**Finding the biaxial strain in the (0001) plane that gives Zr4HfCN4 (R3m) the density I want**

The question is at which biaxial strain in the (0001) plane the density of Zr4HfCN4 (R3m) reaches 7.967 g/cm³, within 0.030 g/cm³, and PET-MAD-S 1.6 calculations in UPET are used to find it. The calculations can only be done at -3, -1.5, 0, +1.5 and +3 %, not at values in between.

At -3 %, the first result is 8.601 g/cm³. At this point the result is too high. We know that stretching a crystal usually lowers its density, so the search moves to 0 %, and that run gives 8.277 g/cm³.

A linear estimate from the last two results points to roughly +2.9 %. Running at +3 %, the nearest setting to that, gives 7.970 g/cm³. The result is within the tolerance, which ends the search after three runs.